The aim of this part was to find the strain along [111] under uniaxial stress at which the volume per atom of AlAs (zinc blende) reached 22.788 Å³, within 0.020 Å³. To answer this, calculations were run with PBEsol in VASP 6.6.1. Because runs were possible at -3, -2, -1 and 0 % only, the search was restricted to this set of settings.

A first run was made at −2 %. It gave 22.662 Å³. At this point the value was too low. From physics, stretching a crystal usually gives it more volume. Following this, −1 % was run next and gave 22.791 Å³. The result was within the tolerance, and the search ended here after two runs.